## HfTi2WO8 (P-4m2): setting the volume per atom by biaxial strain in the (110) plane

We want to know at what biaxial strain in the (110) plane the volume per atom of HfTi2WO8 (P-4m2) comes to 13.14 Å³, give or take 0.01 Å³. To find out, we run CHGNet 0.3.0 in the chgnet package. Calculations are limited to this set: 0, +1, +2 and +3 %.

Starting at 0 %, we obtain 12.87 Å³. We know that stretching a crystal usually gives it more volume. With the current value too low, that points towards +1 %, and the run there gives 12.97 Å³. Fitting a straight line to the last two points gives about +2.7 %. The closest setting we can use is +3 %, with a result of 13.14 Å³. That is close enough to 13.14 Å³, and the search ends after three runs.